### Finding the share of Hf replaced by Sn that gives ZrHfS4 (P2/m) a chosen mean nearest-neighbour distance

In this search, the setting that changes is the share of Hf replaced by Sn, and the goal is a mean nearest-neighbour distance of 2.5451 Å for ZrHfS4 (P2/m), within 0.0009 Å. All runs use PET-MAD-S 1.6+D3(BJ) in UPET 0.3.1. The calculations can only be carried out at a fixed set of settings, namely 0, 25, 50, 75 and 100 %.

At 100 %, the starting point, the result is 2.5634 Å. The first run already used a setting at one end of the available range, and its result came out too high. That leaves only settings on one side to try, so the next run uses 50 %. It gives 2.5552 Å.

The direction was right and the step too small. At 0 %, further along, the result is 2.5456 Å. This is close enough to the target of 2.5451 Å, so the search stops after three runs.

A summary of all these runs, in the order in which they were made, is given in the table.

| share replaced (%) | mean nearest-neighbour distance (Å) |
|---|---|
| 100 | 2.5634 |
| 50 | 2.5552 |
| 0 | 2.5456 |